The aim was to find, among 10 crystals that contain oxygen, one whose longitudinal speed of sound is 6.1 km/s to within 0.1 km/s. I used PBE in GPAW 26.7.0 and calculated one candidate at a time. The following table shows, for every candidate, the volume per atom known from earlier calculations.

```
candidate         structure  volume per atom (Å³)
TiGeO3     cubic perovskite                  11.7
CaMoO3     cubic perovskite                  12.3
HfO2               I4_1/amd                  14.4
CaCdSn2O6                R3                  13.6
YAlO3      cubic perovskite                  10.3
BaTaO3     cubic perovskite                  14.1
Ta2Zn2O7              Fd-3m                  12.4
BaRuO3     cubic perovskite                  13.2
ZrGeO4                I-4m2                  12.7
Cs2TaNbO6             Fm-3m                  14.2
```

For crystals that contain oxygen, earlier results indicate that a larger volume per atom mostly goes with a smaller value of longitudinal speed of sound, and I chose the candidates with this in mind.

1. The first candidate is CaCdSn2O6, and its longitudinal speed of sound comes out as 5.7 km/s.
2. The result lies below the target, so the next candidate was BaRuO3, with a smaller volume per atom of 13.2 Å³. Its result is 6.1 km/s.

I stopped at BaRuO3, which gives 6.1 km/s and so meets the target.